## Finding the biaxial strain in the (001) plane that gives TaNbO5 (Pmc2_1) a chosen band gap

For TaNbO5 (Pmc2_1), which biaxial strain in the (001) plane gives a band gap of 5.15 eV, to within 0.01 eV? Calculations with GLLB-SC, run in GPAW, will tell us. The geometries come from an earlier relaxation with r2SCAN. Calculations are possible at -2.25, -1.5, -0.75 and 0 %, but not at any setting in between.

We start at 0 %, which gives 5.12 eV. At the extreme setting the value is too low. With no setting further out to try, the search has to continue on the opposite side, and -1.5 % is the next candidate. Its result is 5.20 eV. From a straight line through the two most recent points, the target lies near -0.56 %. At -0.75 %, the nearest available setting, the result is 5.15 eV. This result is close enough to the target, so no further runs are needed.

All of the runs mentioned in this section are set out in the table below, in order of when they were carried out.

```
strain (%),band gap (eV)
0,5.12
-1.5,5.20
-0.75,5.15
```